Which of 9 crystals of space group Pm-3m has a mean nearest-neighbour distance of 3.0302 Å, within 0.0300 Å? To answer this, PBEsol calculations are run in GPAW on one candidate after another.

Each candidate's mean atomic mass is known from the outset and is listed below.

| candidate | mean atomic mass (u) |
|---|---|
| MgZn3O4 | 35.56 |
| K3TeF | 52.78 |
| ZrTa3C4 | 85.26 |
| Nb4N | 77.13 |
| MgZn3S4 | 43.59 |
| MgZn3Se4 | 67.04 |
| Sn | 118.71 |
| HfNb3N4 | 64.15 |
| Ti3TaC4 | 46.57 |

Earlier results for crystals of space group Pm-3m indicate that a higher mean atomic mass mostly goes together with a larger mean nearest-neighbour distance. The choice of candidates was based on this.

As a starting point, MgZn3Se4 is calculated, giving a mean nearest-neighbour distance of 2.6589 Å. With the result too low, ZrTa3C4 is chosen next for its higher mean atomic mass of 85.26 u. It gives 2.2458 Å. The calculation for ZrTa3C4 departs from the expected trend and moves away from the target. This indicates that other factors besides the mean atomic mass play a part. The search continues with the remaining candidates. With the result too low, Sn is chosen next for its higher mean atomic mass of 118.71 u. It gives 3.0297 Å. The search is complete with Sn, which reaches 3.0297 Å and so meets the target of 3.0302 Å after three runs.